Target: a work function of 4.99 eV (within 0.06 eV) among 12 films with (111) faces. Candidates are calculated one at a time with PBE using VASP.

The table lists the mean nearest-neighbour distance of every candidate, taken from earlier calculations.

| candidate | crystal structure | film | mean nearest-neighbour distance (Å) |
|---|---|---|---|
| Co(111) | fcc | 16.2 Å | 2.4504 |
| GaAuGe(111) | – | 7 Å, Ge at the surface | 2.6554 |
| LiPd3(111) | Cu3Au type | 6.7 Å | 2.7189 |
| CoSi2(111) | fluorite | 15.5 Å | 2.3080 |
| Cu(111) | fcc | 8.4 Å | 2.5473 |
| Ag3Pd(111) | Cu3Au type | 9.4 Å | 2.8437 |
| Cs2WCl6(111) | Fm-3m | 6.1 Å | 2.6663 |
| CuRh(111) | – | 9 Å, Cu at the surface | 2.6290 |
| CoPd3(111) | Cu3Au type | 4.5 Å | 2.5790 |
| Fe3Pt(111) | – | 9 Å, Fe at the surface | 2.6117 |
| Cs2TaCl6(111) | Fm-3m | 18.4 Å | 2.7114 |
| LaSn3(111) | Cu3Au type | 5.6 Å | 3.2637 |

Among films with (111) faces, a larger mean nearest-neighbour distance has mostly gone with a smaller work function in earlier results. The choice of the next candidate relies on this, within films with (111) faces only.

A first calculation for Cu(111) yields 4.75 eV. This is too low, so a crystal with a smaller mean nearest-neighbour distance is next: Co(111), with 2.4504 Å. It gives 5.00 eV. The value lies within the tolerance, so this crystal is the answer to the search.